### Thickness of a film with (001) faces needed for a given density of states near the Fermi level in PtRu2 (Immm)

Target: a density of states near the Fermi level of 1.61 states/eV per atom ± 0.02 states/eV per atom for PtRu2 (Immm). Setting varied: thickness of a film with (001) faces. Method: PBEsol, run in GPAW. The accessible settings are limited to 4.1, 8.2, 12.2 and 16.3 Å.

Starting at 4.1 Å, the result is 1.73 states/eV per atom. The value from the first run, taken at an end of the range, is too high. This leaves the settings on one side only, and 12.2 Å comes next, giving 1.38 states/eV per atom. The runs at 4.1 Å and 12.2 Å bracket the target. A run at 8.2 Å, between them, gives 1.60 states/eV per atom. This matches the target of 1.61 states/eV per atom within the tolerance, so the search ends after three runs.